## Debye temperature of crystals of space group P4mm: search for a set value

Task: among 12 crystals of space group P4mm, find one with a Debye temperature of 338.0 K (tolerance 5.0 K). Method: SevenNet-0, in SevenNet, one candidate per run. Candidates and their known mean atomic mass:

```
candidate,mean atomic mass (u)
Al5CoNi3Cu,43.35
Sr2ZrPbO6,56.97
Mn2Fe3Ni4Pd,61.86
CoCuPtRu,104.66
Sr2SnPbO6,59.71
Mn2Al2SiGe,44.09
Li2Pd4BiAsO8,53.22
TiAlCoIr,81.50
TaCuW2,153.04
ZnAl3FeNi3,47.28
TaAlCoIr,114.77
NiAgIr2,137.75
```

The choice is guided by earlier results for crystals of space group P4mm, in which those with a higher mean atomic mass mostly have a lower Debye temperature.

Starting with NiAgIr2, the Debye temperature comes out as 269.4 K.

Below the target, so the choice moves to a lower mean atomic mass. CoCuPtRu (104.66 u) gives 283.6 K.

Since the last result is too low, the next candidate has a lower mean atomic mass: TiAlCoIr, at 81.50 u, giving 319.5 K.

A straight line through the last two results puts the target at a mean atomic mass of about 69.57 u. Nearest among those left: Mn2Fe3Ni4Pd (61.86 u), which gives 373.6 K.

After four runs, the search ends without a match. The results and the search rule place the required mean atomic mass between 61.86 u and 81.50 u, and none of the untried candidates falls in that range. The nearest value obtained is TiAlCoIr's, 319.5 K.